Which of 13 crystals of two elements has a minimum direct gap of 7.814 eV, within 0.100 eV? The minimum direct gap is calculated with HSE06 in the unnamed code, one candidate at a time.

Values of the volume per atom from earlier calculations are given below for all candidates.

```
candidate           volume per atom (Å³)
Si3P4 (P6_3/m)                      21.4
Ga2O3 (Pbcn)                         9.4
Cu3N (ReO3 type)                    13.9
ZnS (P6_3mc)                        20.0
MgTe (zinc blende)                  33.8
Ta2O5 (C2/c)                        12.0
ZnTe (zinc blende)                  29.0
ZnS (rock salt)                     16.4
Al4C3 (R-3m)                        11.4
LaAs2 (P2_1/c)                      25.1
InCl (Cmcm)                         31.2
SiO2 (rutile)                        7.8
Sc2Se3 (C2/m)                       24.3
```

Among crystals of two elements, a larger volume per atom has mostly gone with a smaller minimum direct gap in earlier results. The choice of candidates follows this. Al4C3 is calculated first and gives a minimum direct gap of 2.898 eV. A value below the target calls for a smaller volume per atom. The choice is SiO2, whose volume per atom is 7.8 Å³, and its result is 7.771 eV. The search is complete. This crystal is the one that was looked for.